Tuning the mean nearest-neighbour distance of ZrVTe2Se2 (Pm) by shear strain between [010] and [001]

This brief looks for the shear strain between [010] and [001] at which ZrVTe2Se2 (Pm) has a mean nearest-neighbour distance of 2.6092 Å, to within 0.0005 Å. The calculations use PBE+D3(BJ) and are run with VASP. For reference, the available settings are 0, +2.25, +4.5 and +6.75 %, and no others.

We begin at +2.25 %, which gives 2.6157 Å. Since the result is too high and the direction is not yet known, the next run is at 0 %. It yields 2.6192 Å. A straight line through the last two runs reaches the target at about +6.4 %. The nearest available setting is +6.75 %, which gives 2.6089 Å. This falls within the tolerance, so the search is complete.